## Finding a crystal with a target surface energy among films that contain magnesium

This search targets a surface energy of 1.954 J/m² (within 0.040 J/m²) among 10 films that contain magnesium. I calculate candidates one by one with PET-OMAD-S in UPET. The mean nearest-neighbour distance of each candidate is known from earlier calculations and is listed in the table below.

| candidate | crystal structure | film | mean nearest-neighbour distance (Å) |
|---|---|---|---|
| MgSiN2(100) | Pna2_1 | 10.6 Å | 1.784 |
| MgZnSe2(10-10) | P6_3mc | 3.6 Å | 2.393 |
| MgAg3(100) | I4/mmm | 8.1 Å | 2.832 |
| Mg5Cd(010) | C2/m | 9.5 Å | 3.033 |
| MgCuSn(110) | half-Heusler | 6.5 Å | 2.602 |
| MgTi2O5(001) | Cmcm | 10.1 Å | 1.839 |
| Mg2Sc(10-10) | P6_3/mmc | 11.1 Å | 3.137 |
| Mg2Hg2SeS3(11-20) | R3m | 8.4 Å | 2.440 |
| Mg4CdAg5(110) | P4/mmm | 9.5 Å | 2.812 |
| MgWO4(001) | P2/c | 10.0 Å | 1.844 |

I guide the selection by a trend seen in earlier results for films that contain magnesium: a larger mean nearest-neighbour distance mostly comes with a lower surface energy.

1. The first candidate is Mg5Cd(010), for which I obtain 0.759 J/m².
2. The value lies below the target, so I select MgSiN2(100), with a smaller mean nearest-neighbour distance of 1.784 Å. I find 1.965 J/m².

The value agrees with 1.954 J/m² within the tolerance, so this crystal is the answer to the search.